The question for this part of the work was at what biaxial strain in the (001) plane the density of HfSiO4 (I4_1/amd) comes to 6.605 g/cm³, within 0.010 g/cm³. We answered it with MACE-MPA-0+D3(BJ) calculations in MACE 0.3.16. Our runs are restricted to 0, +1, +2 and +3 %, which means any answer must come from among these points.

The search opened with a run at 0 %, which gave 6.903 g/cm³. Since stretching a crystal usually lowers its density, and the value found so far was too high, the search shifted to +2 %, where the result was 6.707 g/cm³. Drawing a straight line through the two most recent results puts the target near +3.0 %. We therefore chose +3 %, which is as close as the settings allow, and found 6.609 g/cm³. This lies within the tolerance, so the search ended here after three runs.